Our target is an effective electron mass of 1.107 mₑ, within 0.040 mₑ, among 13 crystals of three elements. Candidates are calculated one at a time with optB88-vdW in SIESTA.

The band gap of each candidate is known from earlier calculations and is listed below.

| candidate | band gap (eV) |
|---|---|
| Li3PS4 (I-42m) | 2.6 |
| RbTlO2 (R-3m) | 0.8 |
| AuTeI (P2_1/c) | 0.5 |
| LaYO3 (P3m1) | 4.0 |
| PtSnS4 (P2/m) | 0.6 |
| Cd3Se2S (I-4m2) | 0.6 |
| Li3AgCl4 (Pm-3m) | 1.8 |
| ZrGeCl6 (P-31m) | 2.5 |
| Sr2RuH6 (Fm-3m) | 2.2 |
| MgZnO2 (P-6m2) | 1.3 |
| AlGa2As3 (P6_3mc) | 0.3 |
| LiH2N (P4_2/ncm) | 3.4 |
| YGaN2 (R-3m) | 1.6 |

Among crystals of three elements, a larger band gap has mostly gone together with a larger effective electron mass in earlier results. This trend guides which candidate we try next. For AuTeI, the first candidate, we obtain 0.803 mₑ. Since the value is too low, the next candidate should have a larger band gap. We chose MgZnO2, with 1.3 eV, and found 0.242 mₑ. Contrary to the rule of thumb, MgZnO2 takes us further from the target. The band gap evidently does not decide everything, and the search goes on. Being below the target, this calls for a candidate with a larger band gap. LiH2N, at 3.4 eV, gives 0.508 mₑ. This is too low, so we turn to a crystal with a larger band gap: LaYO3, whose band gap is 4.0 eV. It gives 1.091 mₑ. The result falls within the tolerance, so this is the crystal the search was after.